Candidates from a set of 10 crystals of space group Pm are calculated one at a time with SevenNet-l3i5 in SevenNet, until one shows a transverse speed of sound of 3.5 km/s within 0.1 km/s.

Each candidate's mean atomic mass, known in advance, appears in the table below.

```
candidate,mean atomic mass (u)
HfVNiPt5Si8,93
SrCaHf2O4F4,52
Sc2AlIn3N6,45
Si3Ge11Sn2,70
Co2NiPd3Si3,64
Pd3PtGe4,101
ZnCd5Se5S,88
Cr3FeCoMoB4,41
Ga3In3Te5Se,106
Al7Co4NiPt2,62
```

The choice follows a trend from earlier results for crystals of space group Pm: those with a higher mean atomic mass mostly show a lower transverse speed of sound. A first calculation for Co2NiPd3Si3 gives 2.5 km/s. This is too low, so we turn to a crystal with a lower mean atomic mass: Cr3FeCoMoB4, with 41 u, gives 4.2 km/s. A linear estimate from the last two points suggests a mean atomic mass near 50 u. The closest remaining candidate is SrCaHf2O4F4, at 52 u, giving 2.8 km/s. The last two results place the target at a mean atomic mass of about 46 u on a straight line. Nearest among the remaining crystals is Sc2AlIn3N6 (45 u), which gave 3.5 km/s. This crystal is the one sought, and the search ends.